Calculations with LDA in VASP 6.6.1 were used to find the strain along [110] under uniaxial stress at which Sr2HfSnO6 (I4/m) attains a volume per atom of 12.93 Å³, within 0.01 Å³. Calculations can be performed only at the following settings: -1, 0, +1 and +2 %.

The calculation at +1 %, the first of the series, gave 13.08 Å³.

The result up to this point was too high. This, together with the fact that stretching a crystal usually gives it more volume, led to -1 % being calculated next, and 12.93 Å³ was obtained.

This result is within the tolerance, so the search was concluded.